At which pressure does the density of Au6Si2C (P-62m) come to 15.35 g/cm³, within 0.10 g/cm³? Calculations with PBEsol in VASP answer this. You may choose from 0, 4, 8, 12 and 16 GPa, and no other settings are possible.

The first run, at 0 GPa, gives 14.19 g/cm³. So far the result is too low, and it is known that pressure raises the density. The search therefore continues with 4 GPa and obtains 14.81 g/cm³. A straight line through the last two runs reaches the target at about 7.5 GPa. The nearest available setting is 8 GPa, which gives 15.28 g/cm³. This result lies within the tolerance, and the search ends here.